### Search among films with (100) faces by ionisation energy

Calculations with AM05 in SIESTA 5.4.2, done for one candidate at a time, are used to find which of 8 films with (100) faces has an ionisation energy of 4.480 eV, within 0.040 eV. All calculations use structures relaxed beforehand with r2SCAN. For each candidate, earlier calculations provide the band gap:

```
candidate        crystal structure             film  band gap (eV)
GaIn2Sb3(100)                 Imm2            6.8 Å           0.29
BaZn2P2(100)                I4/mmm            7.9 Å           0.33
GeSnO4(100)                  I-4m2            5.8 Å           1.18
In2CuAsSe2(100)              I-4m2            4.2 Å           0.63
Sc3InN4(100)                I4/mmm           11.3 Å           1.16
YAl2N3(100)                 P2_1/m           11.1 Å           0.15
Si3Sn(100)                    C2/m  6.6 Å, H-capped           1.17
Al4GaSb5(100)                 Imm2            8.7 Å           0.80
```

In earlier results for films with (100) faces, those with a larger band gap were mostly the ones with a higher ionisation energy. This is used to pick the next candidate.

For Al4GaSb5(100), the first candidate, the result is 4.636 eV.

Since the result is too high, the next candidate has a smaller band gap. In2CuAsSe2(100), with 0.63 eV, gives 4.711 eV.

For In2CuAsSe2(100), the value moved the wrong way despite the band gap, which shows that the band gap does not decide everything. The search continues from here. With the value above the target, GaIn2Sb3(100) is tried next for its smaller band gap of 0.29 eV. The result is 4.479 eV.

With this crystal found, the search is complete after three runs.